Finding the share of S replaced by Te at which WMoSeS3 (single layer) has the desired band gap

Calculations with rev-vdW-DF2, run in VASP, are used to find the share of S replaced by Te that gives WMoSeS3 (single layer) a band gap of 1.34 eV within 0.02 eV. Runs may be made at 0, 33.3, 66.7 and 100 %. No other settings are possible.

Starting at 0 %, the result is 1.75 eV. The first value, obtained at the extreme setting, exceeds the target. Only one side is left open, and the next run, with 66.7 %, gives 1.33 eV. The target is 1.34 eV, and this result falls within the tolerance. The search ends after two runs.